### WMo3Se3S5 (Pm): share of S replaced by Te needed for a given lattice parameter c

Goal: find the share of S replaced by Te at which the lattice parameter c of WMo3Se3S5 (Pm) reaches 13.8961 Å, within 0.0070 Å. Calculated with rev-vdW-DF2 in VASP 6.6.1. We can compute at 0, 20, 60, 80 and 100 % and at no other settings.

Initial setting 0 %. Got 12.6992 Å. The first run used the setting at one end of the range. Its value was too low. Only settings on one side are left, so 60 % is next. It gives 13.4380 Å. By a straight line through the last two points, the target lies at about 97 %. The run at 100 %, the closest setting available, gives 13.9145 Å. Target lies between the results at 60 % and 100 %. Next: 80 %, in between. It gives 13.8971 Å. That is within the tolerance. We stop here.